This search covers 10 films with (100) faces that contain oxygen. The goal is a band gap of 3.1 eV, within 0.1 eV. Candidates are calculated one at a time with PBEsol in VASP. Previous calculations provide the mean nearest-neighbour distance for all candidates. They are listed in the following table.

```
candidate           crystal structure                     film  mean nearest-neighbour distance (Å)
Al2O3(100)                       C2/m                   17.2 Å                                1.790
SiGeO4(100)                   P-42_1m                    6.5 Å                                1.765
HfWO4(100)                       Cmmm                   10.1 Å                                1.961
Si5Se2O8(100)                       –  10 Å, Se at the surface                                1.855
YNbO4(100)                       P2_1                   10.2 Å                                1.987
VO2(100)                     P4_2/mnm                    4.5 Å                                1.790
MgTaNbO6(100)                 P-42_1m                    9.5 Å                                1.911
ZnSiO3(100)                      C2/m                   17.6 Å                                1.800
Mg10Zn3Cd2O15(100)                  –  13 Å, Cd at the surface                                2.067
Ti2O3(100)                       Pnma                   15.6 Å                                1.998
```

We know something about films with (100) faces that contain oxygen from earlier results. When their mean nearest-neighbour distance rises, their band gap mostly falls. So a candidate with a larger mean nearest-neighbour distance likely has a smaller band gap.

We begin with Ti2O3(100), which gives 0.0 eV. The last result is too low. We therefore try ZnSiO3(100), whose mean nearest-neighbour distance of 1.800 Å is smaller. This gives 1.5 eV. The result is below the target. The next candidate should have a smaller mean nearest-neighbour distance. We take SiGeO4(100), whose mean nearest-neighbour distance is 1.765 Å. It gives 3.0 eV. This crystal meets the tolerance. The search ends after three runs.